A volume per atom of 13.65 Å³, within 0.20 Å³, is the target. The 11 candidates are crystals that contain nickel, and each is calculated individually with PBE in VASP.

Each candidate's mean atomic mass is already available. The values are given below.

| candidate | mean atomic mass (u) |
|---|---|
| DyGa2Ni3 (P-62m) | 79.67 |
| NiPt2Si6 (P-3m1) | 68.60 |
| LiGa2Ni (Heusler) | 51.27 |
| V3Cr12Ni8B6 (Fm-3m) | 45.21 |
| Co3Ni2Ru (P3m1) | 65.88 |
| TiNi4Si3 (R3) | 45.86 |
| CoNiSn2 (Pnnm) | 88.76 |
| Fe2Co3Ni2Pd (Pmm2) | 64.04 |
| DyNi4C (P6/mmm) | 68.21 |
| NiPt3 (Cu3Au type) | 160.98 |
| NbNiSi2 (I-4m2) | 51.94 |

The choice of candidates rests on earlier results for crystals that contain nickel. In these, the volume per atom is mostly larger where the mean atomic mass is higher.

1. The search starts with DyGa2Ni3, which gives 15.06 Å³.
2. The result is above the target. The next candidate, NbNiSi2, has a lower mean atomic mass of 51.94 u and gives 13.61 Å³.

The target was 13.65 Å³, and this result lies within the tolerance. This crystal is therefore the one that was sought.